Among 11 sheets that contain sulfur, a crystal is sought whose minimum direct gap lies within 0.060 eV of 1.906 eV. The minimum direct gap is obtained candidate by candidate from LDA calculations in SIESTA 5.4.2. The table below records the mean nearest-neighbour distance of the candidates, taken from earlier calculations.

| candidate | form | mean nearest-neighbour distance (Å) |
|---|---|---|
| Mo2TeSeS2 | single layer | 2.471 |
| Sn2SeS3 | single layer | 2.599 |
| In4Te2SeS | 2 layers | 2.650 |
| Pt2SnSe3S3 | 2 layers | 2.440 |
| As2S3 | single layer | 2.402 |
| Al2SeS | single layer | 2.375 |
| W2Se3S | 2 layers | 2.461 |
| GeSb2Te2S2 | single layer | 2.781 |
| Cu2WS4 | 3 layers | 2.245 |
| Sb2TeSeS | 2 layers | 2.856 |
| PtSeS | single layer | 2.414 |

Within sheets that contain sulfur, earlier results suggest that the minimum direct gap is mostly smaller where the mean nearest-neighbour distance is larger. The candidates are chosen with this in mind.

The first candidate is As2S3, whose minimum direct gap comes out as 1.078 eV.

As the value is too low, the search moved to a smaller mean nearest-neighbour distance, taking Cu2WS4 (2.245 Å). The outcome was 1.906 eV.

This identifies the crystal sought, and no further candidates need to be examined.